# Ga2In4As5P (C2): finding the biaxial strain in the (001) plane that gives a chosen density

This section determines the biaxial strain in the (001) plane at which Ga2In4As5P (C2) attains a density of 5.11 g/cm³, with a tolerance of 0.01 g/cm³. All runs use SevenNet-0 in SevenNet 0.13.0. The settings open to calculation are -0.75, 0, +0.75 and +1.5 %.

We begin at 0 %. The result is 5.15 g/cm³. At this stage the value is too high. Because stretching a crystal usually lowers its density, the search moves to +0.75 %. The result is 5.12 g/cm³. This lies within the tolerance. The search ends here.